**Which of the crystals that contain selenium has the wanted band gap**

One of 11 crystals that contain selenium is to be found whose band gap is 0.75 eV, to within 0.06 eV. r2SCAN calculations in the unnamed plane-wave code treat one candidate at a time.

Each candidate's mean atomic mass, known in advance, is given below.

| candidate | structure | mean atomic mass (u) |
|---|---|---|
| Zn2PbTe2Se | Cm | 112.02 |
| MnCd4Te4Se | R3m | 109.39 |
| ZnGaAgSe3 | Cm | 79.98 |
| BaW2Se6 | C2/m | 108.76 |
| Zn8Se3S5 | P3m1 | 57.52 |
| CuAg2Se2C3SN3 | Cm | 45.61 |
| Zn3Hg2Se5 | Imm2 | 99.22 |
| MgCuAgSiSe4 | I-4 | 67.46 |
| HgSe | P6_3/mmc | 139.78 |
| Zn4Te3Se | Pm | 90.41 |
| TaCu3Se3S | R3m | 80.07 |

For crystals that contain selenium, a higher mean atomic mass has mostly gone with a smaller band gap in earlier results, and the choice follows this.

First candidate: HgSe, with 0.00 eV.

To raise the result, the next crystal has a lower mean atomic mass: Zn2PbTe2Se, 112.02 u, giving 0.72 eV.

This is the crystal sought, and the search stops here after two runs.